The net spin moment per atom of Cr2AsP (P-6m2) should come to 0.99 μB, give or take 0.01 μB. We vary the pressure and compute the net spin moment per atom with PBE in Quantum ESPRESSO 7.5. The available settings are 0, 1.5, 3, 4.5 and 6 GPa. No other settings can be run.

First run: 0 GPa, giving 1.11 μB.

The first run used an end setting and gave a value that was too high. Only settings on one side remain. The next is 1.5 GPa, which gives 1.08 μB.

From the last two runs, a straight line hits the target at roughly 6.0 GPa. At 6 GPa, the closest setting, the result is 0.99 μB.

That is close enough to 0.99 μB. The search stops after three runs.

All runs described above are listed here in order.

| pressure (GPa) | net moment per atom (μB) |
|---|---|
| 0 | 1.11 |
| 1.5 | 1.08 |
| 6 | 0.99 |